Which of 12 crystals of space group I-4m2 that contain phosphorus has a c-axis lattice thermal conductivity at 300 K of 31 W/(m K), within 2 W/(m K)? To answer this, candidates are calculated one after another using PET-OMAD-S in UPET. Earlier calculations give the following values of Debye temperature for the candidates.

| candidate | elastic Debye temperature (K) |
|---|---|
| In2BP3 | 349 |
| Al2GaAs2P | 373 |
| Al2InAsP2 | 357 |
| Al2InSbP2 | 322 |
| AlIn2SbP2 | 244 |
| AlGa2SbP2 | 338 |
| Ga2InP3 | 342 |
| AlB2AsP2 | 617 |
| AlIn2P3 | 332 |
| AlGa4P5 | 415 |
| B3PN2 | 1393 |
| Al2InP3 | 393 |

The choice is guided by earlier results for crystals of space group I-4m2 that contain phosphorus, in which a higher Debye temperature usually accompanies a higher c-axis lattice thermal conductivity at 300 K.

The search starts with B3PN2, which gives 141 W/(m K).

With the value above the target, a candidate with a lower Debye temperature is needed, and AlGa4P5 (415 K) gives 30 W/(m K).

This is the crystal that was sought, and the search ends here.